# Matching a target bulk modulus within a set of crystals of space group R-3m that contain selenium

Which of 8 crystals of space group R-3m that contain selenium has a bulk modulus of 43.70 GPa, within 1.00 GPa? To find out, we calculate the bulk modulus for one candidate after another with r2SCAN in VASP. Earlier calculations already give the mean nearest-neighbour distance of each candidate, as listed in the table below.

```
candidate  mean nearest-neighbour distance (Å)
AlCuSe2                                  2.328
LuTlSe2                                  2.948
LaTlSe2                                  3.111
YTlSe2                                   2.991
Rh3Ge2Se2                                2.482
ScTlSe2                                  2.872
Cd2SeS                                   2.774
Cs4SeS                                   3.561
```

Earlier results for crystals of space group R-3m that contain selenium show that those with a larger mean nearest-neighbour distance mostly have a lower bulk modulus, and this guides which candidate to try next. The first candidate is Rh3Ge2Se2, and its bulk modulus comes out as 119.29 GPa. Because the result is too high, we choose Cs4SeS next, whose mean nearest-neighbour distance of 3.561 Å is larger. Its value is 14.36 GPa. Because the result is too low, we choose LaTlSe2 next, whose mean nearest-neighbour distance of 3.111 Å is smaller. Its value is 38.74 GPa. The linear estimate from the last two results is a mean nearest-neighbour distance of about 3.019 Å, so we take YTlSe2, whose mean nearest-neighbour distance of 2.991 Å is nearest among those left. It gives 43.42 GPa. With this result the search is complete, as this crystal is the one we set out to find.